To see at which pressure GeSb2S4 (R3m) attains a lattice parameter a of 3.91 Å, within 0.01 Å, we run a sequence of calculations with rVV10 in Quantum ESPRESSO. We should keep in mind that runs can only be made at the following settings: 0, 1.5, 3 and 6 GPa.

Starting at 0 GPa, we find 3.93 Å. The value so far is too high. Since pressure usually shortens the lattice parameters, the next setting should lie on the side this indicates, and so we take 1.5 GPa, which gives 3.90 Å. That meets the tolerance, and we can stop after two runs. Between the runs, by interpolation, precisely 3.91 Å corresponds to about 1.00 GPa.